Goal for AlB2N3 (C2/m): find the pressure that gives a volume per atom of 10.4 Å³, to within 0.1 Å³. Runs are done in Quantum ESPRESSO at the rev-vdW-DF2 level. We can set up runs at 0, 0.5, 1, 1.5 and 2 GPa and at no other setting.

Beginning with 2 GPa, the value comes out at 9.9 Å³. Current value too low. As pressure lowers the volume per atom, 1 GPa is the setting to try now. It gives 10.1 Å³. A straight line through the last two runs reaches the target at about −0.50 GPa. The nearest available setting is 0 GPa, which gives 10.4 Å³. That is within the tolerance of the target, so the search stops here.